**Matching a target formation energy across crystals that contain germanium**

We search 13 crystals that contain germanium for a formation energy of 0.49 eV/atom within 0.10 eV/atom, calculating each candidate separately with LDA in VASP.

The table below lists the mean atomic mass of each candidate, which is already known.

| candidate | mean atomic mass (u) |
|---|---|
| NbNi4Ge3 (Pm) | 68.20 |
| GaGe2SbTe5 (P3m1) | 108.30 |
| GePbSe3 (Cm) | 103.35 |
| AlSiGeO6 (P2) | 24.85 |
| Ge4SnSe3S2 (R3m) | 71.03 |
| Zr2GeSnO8 (Immm) | 41.81 |
| Ge2SnTe2Se (P-3m1) | 99.69 |
| SiGe2SnO8 (Immm) | 35.00 |
| GePb2C (P6_3mc) | 124.76 |
| TaCo6Ge6 (P6/mmm) | 74.64 |
| LaSiGe (P6_3/mmc) | 79.88 |
| Ge5Sn2Te7 (C2/m) | 106.70 |
| Mo3Ge (Pm-3n) | 90.12 |

For crystals that contain germanium, earlier results link a higher mean atomic mass to a higher formation energy in most cases, and the choice of the next candidate follows this trend.

We start with Ge4SnSe3S2, whose formation energy comes out as −0.31 eV/atom.

Since the value is too low, we move to a higher mean atomic mass and calculate Mo3Ge (90.12 u), which yields −0.21 eV/atom.

Too low, so we choose GaGe2SbTe5, whose mean atomic mass is higher at 108.30 u. Its result is −0.12 eV/atom.

That is too low, so the next candidate has a higher mean atomic mass: GePb2C, at 124.76 u. It gives 1.08 eV/atom.

The search ends without a match. The results so far and the rule that guides the search indicate that the wanted crystal should have a mean atomic mass between 108.30 u and 124.76 u, but no untried candidate falls in that range. The closest result is that of GePb2C, at 1.08 eV/atom.